Effect of share of Te replaced by S on the maximum zone-centre vibration frequency of BeTe (zinc blende)

The target is a maximum zone-centre vibration frequency of 640 cm⁻¹ for BeTe (zinc blende), within 9 cm⁻¹. To find the share of Te replaced by S that gives it, runs with PBEsol in VASP were made. For this search, the permitted settings are 0, 25, 50, 75 and 100 % and no others.

A first run at 25 % results in 567 cm⁻¹. With the value below the target and only one run so far, a second run at 50 % is needed. It yields 614 cm⁻¹. Drawing a straight line through the last two results puts the target near 64 %, so the next run is at 75 %. It gives 661 cm⁻¹. Neither 50 % nor 75 % comes within the tolerance, although their results enclose 640 cm⁻¹ and no setting lies between them. Of the two, 75 % is closer, with 661 cm⁻¹. Interpolating linearly gives about 64 % as the point where 640 cm⁻¹ would be reached.